## Screening crystals that contain silicon for a given Debye temperature

Among 13 crystals that contain silicon, one with a Debye temperature of 587.08 K, within 10.00 K, is sought. Calculations use PET-OMAD-S in UPET, for one candidate at a time.

The table below gives the known mean atomic mass of each candidate.

```
candidate    structure  mean atomic mass (u)
Si10GeSn            Cm                 39.35
Ta5Pt3Si8           Pm                107.17
TiRu4Si3         Im-3m                 67.05
Mg4Si3SnN8         R3m                 25.77
Si4Ge4SnC         Imm2                 53.36
Si5Sn2C           Cmm2                 48.73
Si9C               R3m                 26.48
NbV3SiC3          Immm                 38.73
ZrSi3Ge3C         P3m1                 50.67
Zr2Si4Ge3C3       P3m1                 45.73
Si9Ge              R3m                 32.54
Si4Ge6SnPb          Pm                 72.84
TiSi2             Cmcm                 34.68
```

The choice follows a trend seen in earlier results for crystals that contain silicon. Those with a higher mean atomic mass mostly have a lower Debye temperature.

Si10GeSn is calculated first. It gives 452.65 K. This lies below the target. We therefore try Mg4Si3SnN8, whose mean atomic mass is lower, at 25.77 u. Its result is 635.19 K. By a straight line through the last two results, the target needs a mean atomic mass of about 29.35 u. We pick Si9C, whose mean atomic mass of 26.48 u is closest. It gives 589.43 K. The crystal matches the target within the tolerance. The search ends.